Selection from films with (10-11) faces by surface energy

Which of 11 films with (10-11) faces has a surface energy of 1.062 J/m², within 0.040 J/m²? We calculate the surface energy one candidate at a time with r2SCAN in VASP. The table lists the mean nearest-neighbour distance for every candidate, taken from previous calculations.

```
candidate           crystal structure    film  mean nearest-neighbour distance (Å)
CaMg2Sb2(10-11)                 P-3m1   7.1 Å                               2.8177
GeSb2Te2Se2(10-11)               R-3m   7.1 Å                               2.6315
AlAg4(10-11)                     R-3m   5.0 Å                               2.7015
CaZn2P2(10-11)                  P-3m1  12.3 Å                               2.4762
CaZn2Sb2(10-11)                 P-3m1  13.6 Å                               2.7498
Y2C(10-11)                       R-3m  15.2 Å                               2.4255
GaSiO3(10-11)                   P-31m  10.1 Å                               1.7612
LaAu2(10-11)                   P6/mmm  13.5 Å                               2.8837
BaCd2P2(10-11)                  P-3m1   3.4 Å                               2.6990
BaSr4(10-11)                     R-3m  10.9 Å                               4.2273
LuInO3(10-11)                     R-3   9.2 Å                               2.1033
```

Guided by earlier results for films with (10-11) faces, in which the surface energy is mostly lower where the mean nearest-neighbour distance is larger, the search proceeds accordingly.

First, CaMg2Sb2(10-11) is calculated, yielding 0.780 J/m². To raise the result, the search moves to a smaller mean nearest-neighbour distance with Y2C(10-11) (2.4255 Å), which gives 1.246 J/m². From a straight line through the latest two points, the target corresponds to a mean nearest-neighbour distance of about 2.5804 Å. We calculate GeSb2Te2Se2(10-11) (2.6315 Å), the closest match, and obtain 0.143 J/m². Drawing a straight line through the last two results suggests a mean nearest-neighbour distance near 2.4599 Å. The nearest remaining candidate is CaZn2P2(10-11) (2.4762 Å), giving 1.060 J/m². With the target of 1.062 J/m² met, this crystal is the one sought, found after four runs.